# A chosen mean nearest-neighbour distance for W2MoN3 (P-6m2), reached by varying the biaxial strain in the (0001) plane

At which biaxial strain in the (0001) plane does the mean nearest-neighbour distance of W2MoN3 (P-6m2) reach 2.178 Å, within 0.001 Å? Calculations with PET-MAD-S 1.6 in UPET 0.3.1 should answer this. Calculations can be done at -2, -1, 0, +1 and +2 % and at no other setting.

A first run at 0 % comes out at 2.167 Å. The value so far is too low. Since stretching a crystal usually moves its atoms apart, the next setting to try is +1 %. It gives 2.172 Å. A linear estimate from the last two points puts the target near +2.2 %. We run the closest available setting, +2 %, and get 2.178 Å. The search ends at +2 %, where 2.178 Å is close enough to 2.178 Å.

The table below lists every run so far, earliest first.

| strain (%) | mean nearest-neighbour distance (Å) |
|---|---|
| 0 | 2.167 |
| 1 | 2.172 |
| 2 | 2.178 |